So we have 10 crystals of space group Pmm2 to pick from. Target minimum optical phonon frequency: 168 cm⁻¹, tolerance 2 cm⁻¹. Calculations are PBEsol in Quantum ESPRESSO 7.5, one crystal at a time.

First, the bulk modulus of each candidate. These come from earlier calculations.

```
candidate,bulk modulus (GPa)
MgMnTeSe,45.6
Al6Sb5P,57.9
GaTlAsP,61.6
In6Sb5P,45.9
Zn4TeSe2S,64.0
Ga6Sb5P,54.8
MnFe3,323.6
BaSrZr2O6,154.7
Al4As3P,75.4
Al4SbAsP2,73.0
```

Earlier results for crystals of space group Pmm2 show a pattern. Those with a higher bulk modulus mostly have a higher minimum optical phonon frequency. We use that to pick the next candidate.

1. Let's begin with MgMnTeSe. We get 54 cm⁻¹.
2. Too low. So next we want a higher bulk modulus. That's MnFe3, at 323.6 GPa. It gives 168 cm⁻¹.

So this is the crystal we were looking for.